The goal is a density of 10.30 g/cm³ for BaAu2 (P6/mmm), within 0.01 g/cm³, by adjusting the biaxial strain in the (10-10) plane. The runs below were done with r2SCAN in the unnamed plane-wave code. Of all the settings one might want, only -1, -0.5, 0, +0.5 and +1 % can actually be computed.

Starting at 0 %, the calculation gives 10.35 g/cm³. So far the result is too high, and because stretching a crystal usually lowers its density, the search moves to +0.5 %. That run gives 10.30 g/cm³. That is within tolerance of the target, so the search stops here.